Using PBE in CP2K 2026.2, we search 12 crystals of space group F-43m for one with a band gap of 0.434 eV, allowing a deviation of 0.100 eV. Candidates are calculated one at a time. From earlier calculations, the candidates have the following values of mean nearest-neighbour distance.

| candidate | mean nearest-neighbour distance (Å) |
|---|---|
| GeCO4 | 1.44 |
| CaTaSbO6 | 2.06 |
| Ni2AgSn | 2.71 |
| VAlRe2 | 2.65 |
| LiMgPdSn | 2.84 |
| Li4MnF7 | 1.87 |
| TiAl2Ru | 2.67 |
| ZnWO4 | 1.80 |
| InAlSb2 | 2.75 |
| KLaHfTiO6 | 2.15 |
| BaNaHfBiO6 | 2.25 |
| Li2GaPt | 2.63 |

In earlier results for crystals of space group F-43m, the mean nearest-neighbour distance and the band gap mostly move in opposite directions, so a larger mean nearest-neighbour distance points to a smaller band gap. This guides the choice. We begin with LiMgPdSn. Its band gap comes out as 0.000 eV. Since the result is below the target, we look for a smaller mean nearest-neighbour distance. InAlSb2, at 2.75 Å, gives 0.235 eV. Drawing a straight line through the previous two points, the target should be near a mean nearest-neighbour distance of 2.67 Å. The nearest remaining candidate is TiAl2Ru, at 2.67 Å, which gives 0.411 eV. With a result this close to 0.434 eV, this crystal is the answer, found after three runs.